Searching among crystals of space group P4/mmm for a given volume per atom

This section seeks, among 13 crystals of space group P4/mmm, a crystal whose volume per atom equals 9.836 Å³ to within 0.500 Å³, with each candidate calculated in turn using PBEsol as implemented in the unnamed plane-wave code.

The mean atomic mass of each candidate is already known and is listed in the table below.

```
candidate  mean atomic mass (u)
Li5MoAs2N                 32.72
NiSiGe                    53.14
BaZr2PbO6                 62.30
MgTiPt2                  115.58
ZnAl2SiO6                 24.34
Sr2CrHgS4                 69.51
InNi2Au                  107.29
NbMo5                     95.44
TiTaNb2C4                 57.83
InAg6Sn                  110.09
Ta2RuW                   161.70
CdPbSeS                  107.66
ZrVB2                     40.95
```

Among crystals of space group P4/mmm, a higher mean atomic mass has mostly gone together with a larger volume per atom in earlier results, which provides a guide for the search.

Starting with Sr2CrHgS4, the calculation gives a volume per atom of 26.732 Å³. The result lies above the target, so the next candidate should have a lower mean atomic mass. This is ZnAl2SiO6, whose mean atomic mass is 24.34 u, and it yields 9.566 Å³. This crystal is therefore the one that was sought, and the search ends here.